The aim of this part of the work was to locate the biaxial strain in the (0001) plane for which the maximum zone-centre phonon frequency without LO shift of CrB2 (P6/mmm) equals 899 cm⁻¹ within a tolerance of 8 cm⁻¹. The calculations were carried out with PBEsol in GPAW. Since runs are possible only at -1.5, 0, +1.5 and +3 %, the answer is restricted to these values.

At 0 %, the initial run gives 951 cm⁻¹. The result lies above the target. Because one run alone does not indicate the direction of change, we carried out a second calculation at +1.5 %, which yields 904 cm⁻¹. The result is thus within the tolerance, and the search concluded after two runs in total.